# Uniaxial stress of KLaTi2O6 (Amm2) as a function of strain along [001] under uniaxial stress

The aim is to find the strain along [001] under uniaxial stress at which the uniaxial stress of KLaTi2O6 (Amm2) reaches -1.7 GPa, within 0.3 GPa. This is determined from PBE calculations in GPAW. Only the following settings can be computed: -2, -1, +1 and +2 %.

At +1 %, the first calculation gives 1.5 GPa.

So far the result is too high. It is known that more stretching needs more tensile stress. This points to -1 % as the next setting, and it gives -1.8 GPa. This meets the target within the tolerance. The search ends after two runs.